I looked for the pressure at which the mean nearest-neighbour distance of GaB3N4 (Imm2) hits 1.497 Å (tolerance 0.001 Å), using PET-OMAD-S+D3(BJ) in UPET 0.3.1. Runs are only available at 0, 2, 4, 6 and 8 GPa.

A first run at 0 GPa gives 1.503 Å. The value is too high, and since pressure usually brings the atoms closer together, the next run uses 2 GPa. It gives 1.500 Å. Drawing a straight line through the last two results gives about 4.0 GPa. At 4 GPa, the closest setting, the result is 1.497 Å. This is within the tolerance, and the search is done.